**Biaxial strain in the (110) plane needed for a chosen density in Rb2S (antifluorite)**

Which biaxial strain in the (110) plane brings the density of Rb2S (antifluorite) to 2.956 g/cm³ within 0.006 g/cm³? Runs with PBEsol in GPAW 26.7.0 answer this. The available settings are -1.2, 0, +1.2 and +2.4 %. No other settings can be run.

Starting at 0 % yields 2.993 g/cm³. Because stretching a crystal usually lowers its density, a result that is too high calls for a move toward +1.2 %. That run gives 2.955 g/cm³. This lies within the tolerance of the target. The search took two runs. For exactly 2.956 g/cm³, interpolation gives about +1.17 %.